**Search over pressure for a chosen lattice parameter a of Ge8Te3Se2S3 (C2/m)**

For Ge8Te3Se2S3 (C2/m), the pressure is sought at which the lattice parameter a comes to 25.9095 Å (within 0.0400 Å). Calculations with PBE in GPAW 26.7.0 were used for this. Only a fixed set of settings can be used for the runs, namely 0, 1.5, 3, 4.5 and 6 GPa.

Starting at 3 GPa, the result is 26.0896 Å. The value so far is too high. Since pressure usually shortens the lattice parameters, the next run uses 4.5 GPa, which gives 25.9206 Å. This falls within the tolerance, so the search is complete after two runs.